Which pressure gives PbTiO3 (P4mm) a lattice parameter c of 4.12 Å, allowing 0.04 Å? The answer comes from calculations with PBEsol, run in VASP. Runs can only be done at 0, 4, 8 and 16 GPa. Nothing in between is available.

The search begins at 16 GPa, with a result of 3.85 Å. We know that pressure usually shortens the lattice parameters. With the value so far too low, the next setting to try is 4 GPa. It gives 4.00 Å. The value moved toward the target without reaching it. Going further, to 0 GPa, gives 4.19 Å. The search ends without a setting inside the tolerance. 4.12 Å falls between the results for 0 GPa and 4 GPa. Closest: 0 GPa, with 4.19 Å. Interpolating linearly between the two gives roughly 1.5 GPa.